This search aims to find which of 9 crystals that contain silicon reaches a maximum zone-centre phonon frequency without LO shift of 543 cm⁻¹, to within 30 cm⁻¹. The calculations use r2SCAN in the unnamed code, one crystal after another.

The mean atomic mass of all candidates is already available and is shown below.

```
candidate,structure,mean atomic mass (u)
Si7Ge,Pmm2,33.7
Sc2Si,P6_3/mmc,39.3
Li2ZnSiS4,Pmn2_1,29.4
SnSiO4,P2,35.1
RuSi2,fluorite,52.4
SiGe,P6_3mc,50.4
Si2GeN4,P1,26.4
ZnCu2SiS4,Pmn2_1,43.6
ZnSiO3,C2/m,28.3
```

In earlier calculations on crystals that contain silicon, a higher mean atomic mass has mostly been accompanied by a lower maximum zone-centre phonon frequency without LO shift, which gives the search a sensible direction. First in line is Si7Ge, with a calculated maximum zone-centre phonon frequency without LO shift of 510 cm⁻¹. The result falls short, which calls for a crystal with a lower mean atomic mass. The choice falls on Li2ZnSiS4, at 29.4 u, and the calculation gives 541 cm⁻¹. With that, the target of 543 cm⁻¹ is met within the tolerance, and the search has found its crystal after two runs.